Among 13 crystals of space group Cmmm, we seek one with a Fermi velocity of 5.371 ×10⁵ m/s within 0.400 ×10⁵ m/s. The calculations use PBEsol as implemented in SIESTA 5.4.2, one candidate at a time.

Known values of the volume per atom, from earlier calculations, are listed for each candidate in the table.

```
candidate  volume per atom (Å³)
AlAg                      16.69
NbW                       16.53
MnFe2Co                   10.86
GaAg                      17.10
Pt3Rh                     14.64
NbSi                      15.49
VW                        14.48
AgW3                      15.96
TaV                       15.53
InAg                      20.50
Al3Ag                     16.31
AuPd3                     15.14
MnZn3                     12.95
```

The choice of candidates follows a trend in earlier results for crystals of space group Cmmm. There, a larger volume per atom mostly comes with a higher Fermi velocity.

NbSi is calculated first. The result is 7.200 ×10⁵ m/s.

The result is too high. We therefore pick a crystal with a smaller volume per atom: VW, at 14.48 Å³. It gives 5.058 ×10⁵ m/s.

With this result inside the tolerance, the search identifies this crystal and stops.